## Hf3Ni2Si3 (Cmcm): biaxial strain in the (001) plane needed for a chosen mean nearest-neighbour distance

This search looks for the biaxial strain in the (001) plane that brings the mean nearest-neighbour distance of Hf3Ni2Si3 (Cmcm) to 2.484 Å, within 0.002 Å, using PBE in Quantum ESPRESSO 7.5. The settings open to us are limited to -1, 0, +1 and +2 %.

Starting at 0 %: 2.460 Å. Next run: +1 %, chosen because the value is too low and stretching a crystal usually moves its atoms apart. It gives 2.471 Å. A linear estimate from the last two runs points to about +2.2 %. The closest available setting, +2 %, gives 2.483 Å. Close enough to 2.484 Å, and the search stops here.